Which of the 14 films with (100) faces reaches a band gap of 0.4 eV, within 0.1 eV, follows from calculations with r2SCAN+D4 in the unnamed code, run for one candidate at a time.

Earlier calculations provide the mean nearest-neighbour distance of every candidate. The table shows these values.

```
candidate	crystal structure	film	mean nearest-neighbour distance (Å)
ZnHgSe2(100)	Pna2_1	14.3 Å	2.465
Ga2AgAsSe2(100)	I-4m2	4.0 Å	2.374
Ga5AsP3N(100)	Imm2	3.8 Å	2.174
Sr2As(100)	I4/mmm	11.9 Å	3.181
In2CuAsSe2(100)	I-4m2	8.4 Å	2.499
Th2Ga(100)	I4/mcm	11.2 Å	3.054
Al2BN3(100)	Cmc2_1	13.4 Å	1.684
Ba2Cu2O3(100)	C2/m	6.5 Å	1.970
KAg2AsO4(100)	I-42m	11.8 Å	1.964
InAg2BS4(100)	I-4	5.5 Å	2.123
MgZn4O5(100)	C2/m	8.7 Å	1.974
Zn2GaNO2(100)	Cmc2_1	4.8 Å	1.895
Ag2S3(100)	Fdd2	9.0 Å	2.245
LaInO(100)	P4/nmm	6.1 Å	2.537
```

For films with (100) faces, earlier results link a larger mean nearest-neighbour distance to a smaller band gap in most cases. The choice of the next candidate follows this trend. The search starts with ZnHgSe2(100), whose band gap comes out at 1.1 eV. Too high. A candidate with a larger mean nearest-neighbour distance follows, namely LaInO(100) at 2.537 Å, and yields 0.0 eV. Too low. A candidate with a smaller mean nearest-neighbour distance follows, namely In2CuAsSe2(100) at 2.499 Å, and yields 0.3 eV. The crystal therefore fits the target, which ends the search.